Which of 10 crystals that contain niobium reaches an effective hole mass of 1.85 mₑ, within 0.06 mₑ? PBEsol calculations in VASP 6.6.1 test one candidate at a time.

The table lists the band gap of each candidate, as known from earlier calculations.

```
candidate    structure  band gap (eV)
Nb2O5             Pmm2          1.365
Nb4Fe4Sb3As      P-43m          0.468
LaY2NbO7          Cmcm          3.018
TaNbSe5           Pmm2          0.302
La2TaNbO8           P2          3.477
TaNb5O15            P1          2.663
TaNbGeO6        P4_2nm          0.821
Y2TaNbO8          Pnc2          3.023
Nb2SnPb3O9       P-3m1          1.251
NbVO5               Cc          1.986
```

Earlier results for crystals that contain niobium show that a larger band gap mostly goes with a larger effective hole mass, which guides the choice. Starting with Y2TaNbO8, the calculated effective hole mass is 2.92 mₑ. To come down, the next choice is TaNbGeO6, whose band gap of 0.821 eV is smaller. It gives 1.00 mₑ. A straight line through the last two results puts the target at a band gap of about 1.796 eV. Of those left, NbVO5 comes nearest (1.986 eV) and gives 2.68 mₑ. A straight line through the two latest results reaches the target at a band gap of about 1.410 eV. Next is Nb2O5, the closest left at 1.365 eV, giving 1.90 mₑ. This crystal is the one the search was looking for.